Our question concerns Co2NiPtSi4 (Pm): which share of Si replaced by Al yields a lattice parameter a of 5.1841 Å within 0.0070 Å? We proceed by running r2SCAN calculations in VASP 6.6.1. Since calculations could be done at 0, 6.25, 12.5 and 25 % only, the question must be answered among these values.

A first calculation at 12.5 % yields 5.2053 Å. We are above the target, but one result is not enough to fix the direction. A run at 6.25 % gives 5.1811 Å. That is close enough to 5.1841 Å, and the search stops after two runs. If we interpolate between the runs, we find that precisely 5.1841 Å corresponds to about 7.02 %.